**A search through films that contain magnesium for a wanted value of electron affinity**

Problem: among 9 films that contain magnesium, find one with an electron affinity within 0.09 eV of 1.48 eV. Method: PBEsol, in GPAW, calculating one candidate after another. From earlier calculations we already know the band gap of every candidate. These values are collected in the following table.

| candidate | crystal structure | film | band gap (eV) |
|---|---|---|---|
| CaMg2Sb2(0001) | P-3m1 | 22.4 Å | 1.03 |
| K2MgCl4(100) | I4/mmm | 9.8 Å | 4.53 |
| CaMgTe2(11-20) | P3m1 | 11.8 Å | 2.43 |
| MgSnO3(0001) | R-3 | 14.1 Å | 2.94 |
| MgCdSnO4(010) | – | 10 Å, Mg at the surface | 1.35 |
| MgS(001) | rock salt | 15.5 Å | 2.77 |
| Mg3P2(11-20) | P-3m1 | 8.3 Å | 0.91 |
| MgO(001) | rock salt | 16.8 Å | 3.77 |
| MgTe2(110) | Pa-3 | 5.0 Å | 1.02 |

Since earlier results for films that contain magnesium show the electron affinity mostly falling as the band gap rises, we choose candidates with this in mind.

Our first choice is CaMg2Sb2(0001), which gives 2.86 eV.

Too high. We therefore choose CaMgTe2(11-20), whose band gap is larger (2.43 eV), and find 2.89 eV.

Contrary to the rule of thumb, CaMgTe2(11-20) takes us further from the target. Other factors besides the band gap must play a role, and we carry on. Since the value is too high, we look for a larger band gap. MgO(001), at 3.77 eV, gives 1.51 eV.

This is the crystal we were looking for, so the search ends after three runs.